This page records a search among 16 crystals that contain gallium for a band gap of 1.7 eV (tolerance 0.2 eV). Calculations were done one by one with r2SCAN in VASP 6.6.1. All structures come from an earlier relaxation with PBEsol. Known mean atomic mass of the candidates:

<table>
<tr><th>candidate</th><th>structure</th><th>mean atomic mass (u)</th></tr>
<tr><td>YScGaAu</td><td>P-43m</td><td>100</td></tr>
<tr><td>Ga5Sb3AsP</td><td>R3m</td><td>82</td></tr>
<tr><td>ZnGa4CdO8</td><td>F-43m</td><td>42</td></tr>
<tr><td>AlGa3As2P2</td><td>R3m</td><td>56</td></tr>
<tr><td>Al2GaInN4</td><td>Cm</td><td>37</td></tr>
<tr><td>Al2Ga2SbAs3</td><td>P3m1</td><td>67</td></tr>
<tr><td>Ga2AsN</td><td>R3m</td><td>57</td></tr>
<tr><td>GaB3SbAs3</td><td>Ima2</td><td>56</td></tr>
<tr><td>AlGa2In2P5</td><td>R3m</td><td>55</td></tr>
<tr><td>Sc4Ga3N7</td><td>Cm</td><td>35</td></tr>
<tr><td>HfMn6Ga6</td><td>P6/mmm</td><td>71</td></tr>
<tr><td>Sc3GaO6</td><td>R3</td><td>30</td></tr>
<tr><td>Al5GaN6</td><td>C2/m</td><td>24</td></tr>
<tr><td>GaIn4Sb2P3</td><td>R3m</td><td>87</td></tr>
<tr><td>AlGaSe3</td><td>R-3c</td><td>67</td></tr>
<tr><td>Ga4InAs5</td><td>R3m</td><td>77</td></tr>
</table>

Earlier results for crystals that contain gallium show that those with a higher mean atomic mass mostly have a smaller band gap. I used this to guide the choice.

For Ga4InAs5, the first one I calculated, the band gap is 0.4 eV.

Below the target, so I went to a lower mean atomic mass. Ga2AsN (57 u) gives 0.0 eV.

The result for Ga2AsN moved away from the target, against the rule of thumb, so mean atomic mass is not all that counts. I continued the search. To bring the value up I chose Sc4Ga3N7, with a lower mean atomic mass (35 u). It gives 1.6 eV.

This is the crystal I was looking for, so the search ends here.